Determination of the share of Ti replaced by Al required for a target mean nearest-neighbour distance in Ti2O3 (R-3c)

For Ti2O3 (R-3c), the share of Ti replaced by Al required to bring the mean nearest-neighbour distance to 1.8839 Å, within 0.0040 Å, was established by a series of SevenNet-l3i5 calculations with SevenNet. Only the settings 0, 25, 50, 75 and 100 % could be sampled in the calculations.

A value of 1.8956 Å resulted from the initial run at 75 %. The value was too high. To establish the direction of the change, a further run was carried out at 50 %, which gave 1.9148 Å. A straight line through the last two runs reaches the target at about 90 %. The nearest available setting, 100 %, gave 1.8735 Å. The search ends without a suitable setting. The target of 1.8839 Å lies between the results for the neighbouring settings 75 % and 100 %, but neither of them is within the tolerance. The closest result, 1.8735 Å, is obtained with 100 %. Linear interpolation between the two results places the target at approximately 88 %.